**Matching the effective electron mass of BaSrZr2O6 (Amm2) to a goal through the shear strain between [010] and [001]**

At what shear strain between [010] and [001] does the effective electron mass of BaSrZr2O6 (Amm2) come to 0.654 mₑ, within 0.006 mₑ? Calculations with PBE in CP2K answer this. Before these calculations, all structures were relaxed with PBEsol. The available settings are limited to 0, +1.5, +3 and +4.5 %.

The first calculation is done at 0 %. It comes out at 0.525 mₑ. The first run already used a setting at one end of the range, and its result came out too low. That leaves only the settings on one side, so the next run uses +1.5 %, which gives 0.576 mₑ. The step was in the right direction, so we keep going and run at +3 %. The result is 0.604 mₑ. The last two runs, joined by a straight line, put the target at roughly +5.7 %. At +4.5 %, the closest setting to that, the result is 0.652 mₑ. That is within the tolerance, so the search ends here.